**Screening crystals that contain zinc by minimum direct gap**

Which of 13 crystals that contain zinc has a minimum direct gap of 1.301 eV, within 0.100 eV? We calculate the minimum direct gap with HSEsol in the unnamed plane-wave code, one candidate at a time. Before these calculations, we relax the crystal structures with PBEsol. Below we list the mean atomic mass of the candidates, known beforehand.

```
candidate   structure  mean atomic mass (u)
Zn5Se2S3           C2                    58
Mg2ZnCdO4      P4/mmm                    36
Zn3SeS2          Imm2                    57
Zn3HgTeS3          Cm                    78
Zn3Hg2S5          R3m                    76
Mg3Zn2S5       I4/mmm                    36
CaZn5O6          P3m1                    39
Mg3Zn2CdO6       P31m                    34
Mg3Zn2O5         R-3m                    28
CdZnS2          P-4m2                    60
ZnCdO2           P3m1                    52
Zn3P2        P4_2/nmc                    52
Zn2Sn5O7         C2/m                    60
```

For crystals that contain zinc, earlier results link a higher mean atomic mass to a smaller minimum direct gap in most cases. We let this steer the search. Our first choice, Mg2ZnCdO4, yields 3.896 eV. The value is too high. Next comes Zn3Hg2S5, whose mean atomic mass of 76 u is higher, and it gives 1.254 eV. This crystal meets the requirement, and we end the search.